The question here is which of 14 crystals that contain vanadium has a formation energy of -0.4297 eV/atom, within 0.0500 eV/atom. The formation energy is calculated with MACE-MPA-0 in MACE 0.3.16, one candidate at a time. We begin from the mean nearest-neighbour distance of each candidate, known from earlier calculations and shown in the table below.

```
candidate   structure  mean nearest-neighbour distance (Å)
Ti2NbVN4          R3m                                2.106
Sc6VTe2         P-62m                                2.877
V7Ru           I4/mmm                                2.574
VCoAs2         Pmn2_1                                2.395
Nb3VC2           P3m1                                2.150
VNiPt          P4/nmm                                2.422
VN          NiAs type                                2.082
Ti3VCN3          Amm2                                2.080
VCoCu            I4mm                                2.438
TiVB2          P4/mmm                                2.198
VNiSi4           R-3m                                2.365
VRu3       Cu3Au type                                2.692
Nb3V3Si2          R32                                2.516
ScTaV2Re2        Imm2                                2.704
```

Since earlier results for crystals that contain vanadium show that a larger mean nearest-neighbour distance mostly goes with a higher formation energy, this trend serves as a guide in the search. For Nb3VC2, the first candidate, the result is -0.5003 eV/atom. This is too low, so we turn to a crystal with a larger mean nearest-neighbour distance: TiVB2, with 2.198 Å. It gives -0.4017 eV/atom. This crystal is the one we were looking for, found after two runs.